Here is how I found the biaxial strain in the (0001) plane at which MgGeN2 (R-3m) has an in-plane stress of 7.732 GPa, to within 0.900 GPa. All runs were done with vdW-DF-C09 in SIESTA 5.4.2. Runs are possible only at -2, -1, +1 and +2 %, so that is the set of settings to choose from.

The first setting was −2 %, with a result of −11.475 GPa. Since the value was too low and more stretching needs more tensile stress, the sensible next step was −1 %. It gave −5.395 GPa. On a straight line through the previous two points the target falls at about +1.2 %. Taking the nearest setting, +1 %, gave 5.122 GPa. Going on in the same direction, to +2 %, seemed the natural next step, since the last one had not gone far enough. The result there was 9.558 GPa. The search ended without a match. The target of 7.732 GPa lies between the results for the neighbouring settings +1 % and +2 %, but neither comes within the tolerance. +2 % is the closer one, giving 9.558 GPa. Interpolating linearly between the two, the target would be reached at about +1.6 %.